This entry records a search among 11 crystals that contain silver for one with a density of 9.93 g/cm³, within 0.20 g/cm³. Candidates are calculated one after another with SevenNet-0, using SevenNet 0.13.0.

The candidates are listed below with their mean atomic mass, which is already known.

| candidate | structure | mean atomic mass (u) |
|---|---|---|
| GaInAg2Se4 | P222_1 | 89.52 |
| Ag3AsS3 | C2/c | 70.67 |
| Ag2CS3 | Cmc2_1 | 53.99 |
| Li2AgF6 | P-42_1m | 26.19 |
| Zr5HfAgAu2 | Fmm2 | 126.27 |
| AlCoAg | P3m1 | 64.59 |
| CrAgTeSe | R3m | 91.61 |
| RbAgO | I4/mmm | 69.78 |
| SrAgSF | P4/nmm | 61.64 |
| In2Ag3Au3Sn | P3m1 | 140.32 |
| TaNbAg2O6 | P4/mmm | 58.56 |

For crystals that contain silver, previous results suggest that the density is mostly higher when the mean atomic mass is higher, and the candidates are chosen with this in mind.

1. CrAgTeSe is tried first and gives 6.45 g/cm³.
2. The value is below the target. The next candidate has a higher mean atomic mass: In2Ag3Au3Sn, at 140.32 u, which gives 9.82 g/cm³.

The search is complete after two runs, as this is the crystal sought.